# Finding a crystal with a chosen maximum zone-centre phonon frequency without LO shift among crystals of space group Amm2

Among 15 crystals of space group Amm2, one with a maximum zone-centre phonon frequency without LO shift of 673.5 cm⁻¹, within 30.0 cm⁻¹, is to be found. Candidates are calculated one by one with PBEsol in VASP 6.6.1.

Earlier calculations give the bulk modulus of each candidate, listed in the table below.

| candidate | bulk modulus (GPa) |
|---|---|
| HfPN3 | 179.12 |
| NbInPb2O6 | 95.36 |
| HfSi3C4 | 191.68 |
| K2TaBiO6 | 111.74 |
| Al4As3P | 75.76 |
| HfTi3N2 | 213.86 |
| CsRbCu2O4 | 34.62 |
| TaNb2CN2 | 327.83 |
| AlB3N4 | 307.61 |
| In4As3P | 58.12 |
| TiTaAl4 | 129.91 |
| Al2In2BiAs3 | 55.18 |
| HgPb3Te3Se | 31.23 |
| Ga4As3P | 73.29 |
| GaIn3P4 | 69.84 |

Earlier calculations on crystals of space group Amm2 show that the maximum zone-centre phonon frequency without LO shift mostly increases with the bulk modulus. This rule, which we apply only to crystals of space group Amm2, guides the choice.

We start with HfPN3. The calculation gives 1100.5 cm⁻¹.

Since the value is too high, we look for a lower bulk modulus. CsRbCu2O4, at 34.62 GPa, gives 659.7 cm⁻¹.

The result fits the target of 673.5 cm⁻¹, so this is the crystal we wanted. In all, the search took two runs.